Using WC in GPAW 26.7.0, we look through 11 crystals with the Heusler structure one by one for a degree of spin polarisation near the Fermi level of 32 %, within 3 %. Below, each candidate is listed with its known mean atomic mass.

```
candidate  mean atomic mass (u)
MnNi2Sn                   72.76
VFe2Si                    47.68
MnNi2Sb                   73.52
MnGaPd2                   84.38
MnFe2Si                   48.68
MnGaNi2                   60.51
TiAlFe2                   46.63
CrAlFe2                   47.67
MnGaPt2                  128.71
AlFe2Mo                   58.66
MnInNi2                   71.79
```

Previous results for crystals with the Heusler structure point to a trend: a higher mean atomic mass mostly comes with a lower degree of spin polarisation near the Fermi level. The search follows this trend.

We start with TiAlFe2, which gives 75 %. This is above the target, so we move to a crystal with a higher mean atomic mass, namely MnNi2Sb (73.52 u), which gives 8 %. The linear estimate from the last two results is a mean atomic mass of about 63.89 u. The closest remaining candidate is MnGaNi2, at 60.51 u, which gives 31 %. This crystal is the one sought, which ends the search after three runs.